HgTe (zinc blende): volume per atom as controlled by share of Hg replaced by Mg

Using PBEsol in Quantum ESPRESSO, the share of Hg replaced by Mg was adjusted from run to run to bring the volume per atom of HgTe (zinc blende) to 34.419 Å³, within 0.070 Å³. The available settings are limited to 0, 25, 50, 75 and 100 %.

A first calculation at 100 % returns 33.367 Å³.

An undershoot at the very first run, which used the outermost setting, leaves a single direction open. Moving one step in that direction, to 50 %, gives 34.022 Å³.

Drawing a straight line through the last two results puts the target near 20 %. At 25 %, the nearest setting available, the value is 34.435 Å³.

This is within the tolerance of the target, so the search ends here.